The goal is to find the pressure at which the volume per atom of ZrWO5 (I4mm) comes to 18.631 Å³, give or take 0.040 Å³. The tool for this is PBEsol, run in VASP. The calculations could be run only at 0, 1.5, 3, 4.5 and 6 GPa.

The first run, at 4.5 GPa, gives 18.867 Å³. So far the value is too high. Physics tells us that pressure lowers the volume per atom. That points the search toward 6 GPa. The run there gives 18.644 Å³. This meets the target closely enough, and the search ends.